The volume per atom of Mn (bcc) was to be brought to 10.148 Å³, within 0.020 Å³, by choice of the pressure. The runs used PBEsol in VASP. Only the settings 0, 3, 6 and 9 GPa were available for the runs.

A first run at 0 GPa gave 10.481 Å³. So far the value had been too high. It is known that pressure lowers the volume per atom. On that basis 3 GPa was chosen next, and it gave 10.368 Å³. A straight line through the last two runs reached the target at about 8.8 GPa. The nearest setting available, 9 GPa, gave 10.152 Å³. With this the target was reached within the tolerance. The search took three runs in total.

All runs described above are listed below in the order in which they were made.

```
pressure (GPa)  volume per atom (Å³)
0                             10.481
3                             10.368
9                             10.152
```